Goal: among 15 crystals that contain sulfur, one with a maximum zone-centre phonon frequency without LO shift of 256 cm⁻¹, within 10 cm⁻¹. Candidates run one by one with PBE in GPAW. Candidates and their known mean atomic mass:

| candidate | mean atomic mass (u) |
|---|---|
| Ge2Se3S (C2) | 69.0 |
| AlGaS3 (C2/m) | 38.6 |
| Rb4SnS4 (P-43m) | 65.4 |
| Zn2TeS (R3m) | 72.6 |
| In2CS (R3m) | 68.4 |
| PdPtS2 (P2/m) | 91.4 |
| Cd4Te2SeS (Pm) | 102.0 |
| LiAlS2 (R3m) | 24.5 |
| Al5AgS8 (F-43m) | 35.7 |
| Cd2Hg2TeS3 (P3m1) | 106.2 |
| As2Te2S (C2/m) | 87.4 |
| BeCd2Se2S (Imm2) | 70.6 |
| Cd2SeS (Pmn2_1) | 84.0 |
| CdPbS2 (P4/mmm) | 95.9 |
| Na2Li2SeS (R3m) | 28.5 |

In earlier results for crystals that contain sulfur, the maximum zone-centre phonon frequency without LO shift is mostly lower when the mean atomic mass is higher. This is used to pick candidates.

Beginning with Al5AgS8, the result is 455 cm⁻¹. To bring the result down, Cd2SeS was tried, having a higher mean atomic mass of 84.0 u. It gives 259 cm⁻¹. This crystal lies within tolerance of the target, and the search is complete.